The question considered here is which share of Ga replaced by In gives GaSn (I-4m2) a volume per atom of 25.49 Å³, to within 0.20 Å³. It is answered with PBE calculations carried out in the unnamed plane-wave code. The set of settings at which calculations were possible is limited to 0, 33.3, 66.7 and 100 %.

The starting point is 66.7 %, for which the calculation returns 26.93 Å³. Being too high, the first value calls for a second run, since the appropriate direction cannot be inferred from one result. At 100 %, the value is 28.26 Å³.

A linear estimate from the last two runs places the target near 31 %. The closest setting that can be used is 33.3 %, and there the value is 25.51 Å³. The target is thus reached within the tolerance, and the search ends here.

For reference, the table below lists every run discussed so far, arranged in the order of execution.

| share replaced (%) | volume per atom (Å³) |
|---|---|
| 66.7 | 26.93 |
| 100 | 28.26 |
| 33.3 | 25.51 |